Among 9 crystals that contain silicon, we look for a volume per atom of 20.4 Å³, within 0.3 Å³. Calculations with PBE in VASP 6.6.1 test the candidates one after another.

The table lists the known mean atomic mass of each candidate:

| candidate | structure | mean atomic mass (u) |
|---|---|---|
| SiCl | P4/mmm | 32 |
| W4Si | P4/mmm | 153 |
| Sc4SiS2 | P3m1 | 39 |
| SiN | Pmna | 21 |
| BeHg2Si3 | P6/mmm | 82 |
| Si2P | Cmmm | 29 |
| Si3Ge2 | P4/mmm | 46 |
| Si4Se3 | P6/mmm | 50 |
| Si3C | Cmmm | 24 |

For crystals that contain silicon, earlier results help. When the mean atomic mass is higher, the volume per atom is mostly larger as well. The choice follows this trend.

First up: Si3Ge2, with a volume per atom of 22.2 Å³. Above target, so the search turns to a lower mean atomic mass. Si3C has 24 u and gives 12.3 Å³. Next comes a linear estimate: a mean atomic mass of about 42 u. That points to Sc4SiS2, whose mean atomic mass is 39 u. It gives 20.7 Å³. With 20.7 Å³, Sc4SiS2 meets the target. In total, three runs were made.